### Searching crystals that contain lanthanum for a target shear modulus

Which of 13 crystals that contain lanthanum has a shear modulus of 114.44 GPa, within 3.00 GPa? Candidates are calculated one at a time with PET-OMat-S using UPET.

The table below lists the volume per atom of each candidate. These values come from earlier calculations.

| candidate | structure | volume per atom (Å³) |
|---|---|---|
| LaLuFe4 | F-43m | 16.4 |
| La2CoSiO6 | P4/mmm | 11.2 |
| Li2LaPb | Heusler | 22.7 |
| CsLaSn2S6 | P4/mmm | 25.9 |
| LaNiBi | half-Heusler | 25.5 |
| LaVSO2 | P4/mmm | 15.5 |
| La2Pb | P6_3/mmc | 33.2 |
| LaTiSO2 | P4/mmm | 15.4 |
| LaYCo6Sn4 | P6/mmm | 17.9 |
| La2MnSnO6 | C2/m | 14.0 |
| LaSn2Pb | P4/mmm | 28.9 |
| LaAlO3 | R-3c | 11.1 |
| LaAg2 | P6/mmm | 24.9 |

Earlier results for crystals that contain lanthanum show a trend. Those with a larger volume per atom mostly have a lower shear modulus. This trend guides the choice of candidates. The first candidate is LaLuFe4. Its shear modulus comes out as 34.49 GPa. The result is below the target. The next candidate should have a smaller volume per atom. That is LaAlO3, at 11.1 Å³, which gives 115.16 GPa. This crystal is the one that was searched for.